I looked for the biaxial strain in the (001) plane at which InP (zinc blende) has a volume per atom of 26.828 Å³, allowing 0.030 Å³ either way, and used GFN1-xTB in tblite for every run. The settings are limited to -1.5, -0.75, 0, +0.75 and +1.5 %, so any run has to use one of them.

I started at 0 %, which gave 26.662 Å³. The value so far is too low. Since stretching a crystal usually gives it more volume, I moved to +1.5 %, which gave 26.955 Å³. A linear estimate from the last two runs points to about +0.85 %. I used +0.75 %, the closest available setting, and it gave 26.809 Å³. Since this lies within the tolerance, no further runs were needed. The search took three runs in total.

Here is the complete list of runs, in the sequence in which I made them:

```
strain (%)  volume per atom (Å³)
0                         26.662
1.5                       26.955
0.75                      26.809
```